The task was to identify, among 10 crystals of space group C2/m, a crystal with a formation energy of −2.233 eV/atom ± 0.080 eV/atom. I calculated candidates one by one using AM05 in SIESTA.

Earlier calculations provide the mean nearest-neighbour distance for all candidates. I list them here.

<table>
<tr><th>candidate</th><th>mean nearest-neighbour distance (Å)</th></tr>
<tr><td>Hf5C5O2</td><td>1.9347</td></tr>
<tr><td>In2Au3Sn</td><td>2.7969</td></tr>
<tr><td>Na3In2Cl5</td><td>2.8691</td></tr>
<tr><td>Zr8SiCN6</td><td>2.2985</td></tr>
<tr><td>In2Si2O7</td><td>1.7330</td></tr>
<tr><td>AlFeBi2O6</td><td>1.9943</td></tr>
<tr><td>LaNbSn2O6</td><td>2.0929</td></tr>
<tr><td>Ta2W3</td><td>2.7469</td></tr>
<tr><td>SrCaCd4Sb4</td><td>2.9341</td></tr>
<tr><td>AgAsO2</td><td>1.9370</td></tr>
</table>

To choose among the candidates, I rely on earlier results for crystals of space group C2/m, which show that those with a larger mean nearest-neighbour distance mostly have a higher formation energy. My first calculation was for Hf5C5O2. It gave −1.319 eV/atom. The result is above the target. Next came In2Si2O7, with a smaller mean nearest-neighbour distance of 1.7330 Å, which gave −2.188 eV/atom. This crystal is the one I was looking for.